Which pressure gives SrTiGa2Pt2 (Imm2) a lattice parameter b of 8.49 Å, within 0.01 Å? We find out by calculation with PBE in VASP. Runs are available only at 0, 0.5, 1 and 2 GPa.

At 0 GPa, the first run yields 8.60 Å.

At this point the value is too high. A known fact helps here: pressure usually shortens the lattice parameters. It points the search toward 0.5 GPa. The value for 0.5 GPa is 8.58 Å.

The last step helped but fell short. Going on to 1 GPa gives 8.55 Å.

The last two runs define a straight line. That line hits the target at roughly 2.00 GPa. The run at 2 GPa, the nearest setting, gives 8.49 Å.

The target was 8.49 Å. This result lies within the tolerance, so we stop after four runs.